### Dependence of the mean nearest-neighbour distance of ZrHfTa2Si4 (Pmm2) on biaxial strain in the (001) plane

The target is a mean nearest-neighbour distance of 2.731 Å for ZrHfTa2Si4 (Pmm2), within 0.002 Å. The corresponding biaxial strain in the (001) plane is located by a sequence of r2SCAN calculations in VASP. Within the present scheme, calculations are possible exclusively at -2, -1, 0, +1 and +2 %.

The search begins at 0 %, where the value is 2.719 Å.

The current value is too low. It is known that stretching a crystal usually moves its atoms apart. The search therefore moves to +2 %, which yields 2.744 Å.

A linear estimate from the last two runs gives about +1.0 %. Since +1 % is the nearest available setting, it is used next, yielding 2.732 Å.

The target, 2.731 Å, is thus reached within the tolerance after three runs.